## Finding the right shear modulus among crystals that contain gallium

Looking for a shear modulus of 92 GPa within 5 GPa among 15 crystals that contain gallium, calculating one candidate at a time with PET-MAD-S 1.6 in UPET 0.3.1.

Below is the mean nearest-neighbour distance per candidate, as found in earlier calculations.

| candidate | structure | mean nearest-neighbour distance (Å) |
|---|---|---|
| Al2GaSb2As | I-4m2 | 2.58 |
| Sc4GaN5 | C2/m | 2.20 |
| YGa2 | P6/mmm | 2.66 |
| AlGaAg2Se4 | I-4 | 2.47 |
| CaGa2Sb2 | R-3m | 2.71 |
| CaZrGa2Pb2 | Amm2 | 2.89 |
| AlGa3Sb2As2 | Cm | 2.51 |
| Ga3In2N5 | C2 | 1.99 |
| GaIn3Sb3P | R3m | 2.59 |
| Sc3Ga2InN6 | C2 | 2.18 |
| AlGaAg2S4 | I-4 | 2.34 |
| Al2GaSb2As | Cm | 2.54 |
| Sc3AlGa3N7 | Cm | 2.08 |
| AlGa2SbP2 | I-4m2 | 2.43 |
| GaIn4N5 | R-3m | 2.27 |

Among crystals that contain gallium, a larger mean nearest-neighbour distance mostly goes with a lower shear modulus in earlier results. We use that to guide the choice.

Starting with Sc3AlGa3N7: 133 GPa. Since the value exceeds the target, the next candidate is AlGaAg2S4, whose mean nearest-neighbour distance is larger at 2.34 Å. Its result is 20 GPa. From a straight line through the last two results, we'd want a mean nearest-neighbour distance near 2.17 Å. Sc3Ga2InN6 comes nearest (2.18 Å) and gives 118 GPa. Going by a linear estimate, the target sits at a mean nearest-neighbour distance of about 2.22 Å. We ran Sc4GaN5 (2.20 Å), the closest left, and got 142 GPa. The result for Sc4GaN5 goes against the guide, so there is more at play than mean nearest-neighbour distance. We keep going. Since the value exceeds the target, the next candidate is GaIn4N5, whose mean nearest-neighbour distance is larger at 2.27 Å. Its result is 90 GPa. So this crystal is the one the search was after. Done after five runs.